Among 14 crystals that contain silicon, we search for a formation energy of -1.49 eV/atom, with a tolerance of 0.07 eV/atom. The formation energy is calculated for one candidate after another, with PBE in VASP.

The following table gives the mean nearest-neighbour distance of every candidate, taken from earlier calculations.

| candidate | structure | mean nearest-neighbour distance (Å) |
|---|---|---|
| Si3Ge9Sn4 | Cm | 2.5103 |
| Cd4SiSnO8 | F-43m | 1.9654 |
| Si5Ge7 | P3m1 | 2.4200 |
| SiGe4Pb3 | P3m1 | 2.6378 |
| Si2Ge3Pb | Cm | 2.4722 |
| SiO2 | fluorite | 1.9845 |
| NiPt5SiGe2 | Pm | 2.4417 |
| CuAuSi4Sn4 | C2 | 2.5677 |
| Zr2PdPtSiGe | Pmm2 | 2.6483 |
| WSiGeS6 | P2 | 2.1824 |
| CoNi2WSi8 | P4mm | 2.3386 |
| HfTi2SiO8 | C2/m | 1.8815 |
| Si3GeSn4 | Cm | 2.5229 |
| V3NiSi4 | R3 | 2.4005 |

Among crystals that contain silicon, a larger mean nearest-neighbour distance mostly goes with a higher formation energy. This is known from earlier results. It guided my choice. The search begins with V3NiSi4. Its formation energy is -0.42 eV/atom. This is too high. So we pick a crystal with a smaller mean nearest-neighbour distance: WSiGeS6, with 2.1824 Å. It gives -0.20 eV/atom. WSiGeS6 did not behave as expected. Its result is further from the target. This shows that mean nearest-neighbour distance is not the only factor. We keep searching. Since the result is too high, we look for a smaller mean nearest-neighbour distance. HfTi2SiO8 has 1.8815 Å. Its result is -3.00 eV/atom. A straight line through the last two results puts the target at a mean nearest-neighbour distance of about 2.0438 Å. Of the crystals left, SiO2 comes closest, at 1.9845 Å. It gives -1.54 eV/atom. This is within the tolerance of the target. So this is the crystal we were looking for.